Strain along [001] under uniaxial stress and the volume per atom of VRh3 (Cu3Au type)

We search for the strain along [001] under uniaxial stress that brings the volume per atom of VRh3 (Cu3Au type) to 13.932 Å³ within 0.007 Å³, using MACE-MPA-0 in MACE. We can run calculations only at 0, +0.8, +1.6 and +2.4 %.

The search begins at +1.6 %, which gives 14.020 Å³. The current result is too high, and stretching a crystal usually gives it more volume. The search therefore tries +0.8 % next and obtains 13.975 Å³. The straight line through the two latest runs hits the target at about +0.04 %. We take 0 %, the nearest setting, and obtain 13.931 Å³. This lies within the tolerance around the target of 13.932 Å³, so the search stops after three runs.

The table below lists every run described above, in the order we made them.

```
strain (%)  volume per atom (Å³)
1.6                       14.020
0.8                       13.975
0                         13.931
```